Our goal was a lattice parameter b of 3.8640 Å, within 0.0070 Å, for Si7GeSn2 (Cm). The question was which share of Si replaced by B gave this, and we found out by calculation with PET-OMAD-S in UPET 0.3.1. We could only run calculations at 0, 3.57, 7.14 and 14.29 %, so we limited the search to these settings.

We began with a run at 0 %, which gave 4.0013 Å. We had started at one end of the range, and the result there was already too high. Because no setting lay further out on that side, the search could only continue in the other direction. The next run used 3.57 % and returned 3.9720 Å. We drew a straight line through the last two results. It crossed the target at about 16.7 %, so we ran the nearest available setting, 14.29 %, and got 3.8687 Å. The value lay within the tolerance, and the search was complete after three runs.